The question was at which share of Sb replaced by Bi the maximum zone-centre vibration frequency of Sb2TeSe2 (R3m) reached 182 cm⁻¹, within 1 cm⁻¹. We answered it with r2SCAN+D3(BJ) calculations in the unnamed plane-wave code. The available settings were 0, 25, 50, 75 and 100 %. No others could be used.

First we tried 50 %. That gave 184 cm⁻¹. That was too high. One run did not show which way to go, so we tried 0 %. It gave 196 cm⁻¹.

The direction was wrong. We tried 75 % instead, on the opposite side. The value was 179 cm⁻¹. No setting met the tolerance. The target of 182 cm⁻¹ lay between the results of two neighbouring settings, 50 % and 75 %. Of the two, 50 % came closer, with 184 cm⁻¹. Joining the two results by a straight line gave about 60 % for the target.